Search for a target lattice parameter c among crystals with the rutile structure

The search seeks, among 11 crystals with the rutile structure, one with a lattice parameter c of 3.33 Å to within 0.05 Å, calculating each candidate in turn with PBEsol in SIESTA.

Known values of mean atomic mass for the candidates are as follows.

\begin{tabular}{lr}
\hline
candidate & mean atomic mass (u) \\
\hline
CaCl2 & 36.99 \\
MgH2 & 8.77 \\
RuS2 & 55.06 \\
VO2 & 27.65 \\
MnO2 & 28.98 \\
CaBr2 & 66.63 \\
TiO2 & 26.62 \\
V2N & 38.63 \\
VS2 & 38.35 \\
RhO2 & 44.97 \\
HfO2 & 70.16 \\
\hline
\end{tabular}

Among crystals with the rutile structure, a higher mean atomic mass has mostly gone with a larger lattice parameter c in earlier results. The choice of candidates follows this rule. CaBr2 is taken first and gives 4.36 Å. The value is too high. MnO2 is calculated next, because its mean atomic mass of 28.98 u is lower. The result is 2.85 Å. The last two results, joined by a straight line, point to a mean atomic mass near 40.95 u. Among those left, V2N at 38.63 u is closest, and it gives 2.85 Å. Since the value is too low, RuS2 follows, with its higher mean atomic mass of 55.06 u. The result is 3.64 Å. From the last two results, a linear estimate gives a mean atomic mass of about 48.61 u. The closest candidate left is RhO2 (44.97 u), which gives 3.09 Å. No untried candidate has a mean atomic mass between 44.97 u and 55.06 u, the interval in which the sought crystal is expected to lie according to the results so far and the rule guiding the search. The search therefore closed with RhO2 as the closest case, at 3.09 Å.